Na2CO3 (P6_3/mmc): finding the right biaxial strain in the (0001) plane for a target mean nearest-neighbour distance

Take Na2CO3 (P6_3/mmc). Which biaxial strain in the (0001) plane gives it a mean nearest-neighbour distance of 1.6737 Å, to within 0.0005 Å? We'll find out by running PBEsol in the unnamed plane-wave code. The choices are -1.5, -1, -0.5 and 0 %. Those are the only settings we can run.

First run: 0 %. Result: 1.6842 Å. The last value was too high. We know stretching a crystal usually moves its atoms apart. That tells us the side to search. -1 % is next, and it gives 1.6772 Å. Draw a straight line through the last two runs. It hits the target at about -1.50 %. The nearest setting we can use is -1.5 %. There we get 1.6738 Å. That does it. The value at -1.5 % is 1.6738 Å, within range of 1.6737 Å.